# Adjusting biaxial strain in the (100) plane to reach a chosen band gap in Al7GaSb4As4 (Cm)

I wanted to find the biaxial strain in the (100) plane at which the band gap of Al7GaSb4As4 (Cm) reaches 0.335 eV, within 0.010 eV, using optB88-vdW calculations in CP2K. The geometries come from a prior relaxation with PBEsol. I can only run calculations at the following settings: -1.5, 0, +1.5 and +3 %.

At 0 %, the first result was 0.531 eV.

The value is above the target. To find the direction, I tried +3 %, which gave 0.341 eV. The result lies within the tolerance of the target, so no further runs are needed.